BAs (zinc blende): the strain along [001] under uniaxial stress that gives a chosen minimum direct gap

For BAs (zinc blende), the strain along [001] under uniaxial stress is sought at which the minimum direct gap equals 3.204 eV to within 0.008 eV. The runs use PBEsol in GPAW 26.7.0. Calculations can be done at 0, +0.8, +1.6 and +2.4 % and at no other setting.

At 0 %, the first run gives 3.260 eV. A value that is too high at the outermost setting leaves a single direction open. The search therefore continues with +1.6 % and obtains 3.147 eV. The last two runs, joined by a straight line, point to about +0.79 %. At +0.8 %, the nearest setting available, the result is 3.203 eV. That meets the target: at +0.8 % the value is 3.203 eV, after three runs.